For AlCu (R-3m), the strain along [0001] under uniaxial stress required to bring the volume per atom to 13.263 Å³, within 0.010 Å³, was established by a series of PBEsol calculations with VASP 6.6.1. Only the settings -1.2, 0, +1.2 and +2.4 % could be sampled in the calculations.

At 0 %, a value of 13.324 Å³ was obtained. The value obtained so far was too high. Since stretching a crystal usually gives it more volume, the search moved to -1.2 %, which gave 13.264 Å³. This is within the tolerance, and the search was therefore ended.